# Setting the density of GdRu2Ge2 (I4/mmm) through the biaxial strain in the (001) plane

At which biaxial strain in the (001) plane does the density of GdRu2Ge2 (I4/mmm) reach 9.05 g/cm³, within 0.01 g/cm³? Answered by SevenNet-0 calculations in SevenNet. The settings are limited to -1, -0.5, 0, +0.5 and +1 %.

First run at −1 %: 9.24 g/cm³. Because stretching a crystal usually lowers its density and the current value is too high, −0.5 % is tried next. It gives 9.20 g/cm³. A straight line through the last two results points to about +1.37 %. +1 % is the nearest setting and gives 9.05 g/cm³. This meets the target: +1 %, with 9.05 g/cm³, after three runs.